**Selection of a crystal with a specified transverse speed of sound from crystals of space group R-3m**

It was to be determined which of 10 crystals of space group R-3m has a transverse speed of sound of 5.20 km/s within 0.06 km/s. Candidates were calculated one after the other using the unnamed plane-wave code at the PBEsol level. From earlier calculations, the following values of mean nearest-neighbour distance are available for the candidates.

```
candidate,mean nearest-neighbour distance (Å)
SnPb6Te7,3.205
SnPb6Se7,3.034
Sc4GaN5,2.203
Cd2SeS,2.747
Mg2Ni3N,2.305
Sc2AsSe,2.683
AlIn,3.053
Ti2AsC,2.266
Ti3Co4Pt,2.397
SnPb6S7,2.934
```

Among crystals of space group R-3m, a larger mean nearest-neighbour distance has mostly been found together with a lower transverse speed of sound in earlier results. The choice of the next candidate is guided by this.

The first candidate was Ti3Co4Pt, for which a transverse speed of sound of 2.64 km/s was obtained. Since the last result was too low, a candidate with a smaller mean nearest-neighbour distance was taken. For Sc4GaN5 (2.203 Å), 5.21 km/s was obtained. The target of 5.20 km/s is thus met within the tolerance, and the search is concluded after two runs.